Calculations with HSE06 in VASP were made, one candidate at a time, to find which of 13 crystals with the cubic perovskite structure that contain oxygen had a mean nearest-neighbour distance of 2.083 Å within 0.009 Å. The table below lists the known mean atomic mass of each candidate.

| candidate | mean atomic mass (u) |
|---|---|
| TiGeO3 | 34 |
| GeSiO3 | 30 |
| KNbO3 | 36 |
| SrGeO3 | 42 |
| HfGeO3 | 60 |
| NaTaO3 | 50 |
| CaTiO3 | 27 |
| SrSiO3 | 33 |
| TaAgO3 | 67 |
| NaNbO3 | 33 |
| CaSnO3 | 41 |
| KTaO3 | 54 |
| SrSnO3 | 51 |

For crystals with the cubic perovskite structure that contain oxygen, a higher mean atomic mass had mostly gone with a larger mean nearest-neighbour distance in earlier results, and this was used to decide which candidate to try.

First, NaNbO3 was calculated: 2.128 Å.

Since the value exceeded the target, CaTiO3, with its lower mean atomic mass of 27 u, was taken next, giving 2.082 Å.

The crystal sought had been found, after two runs.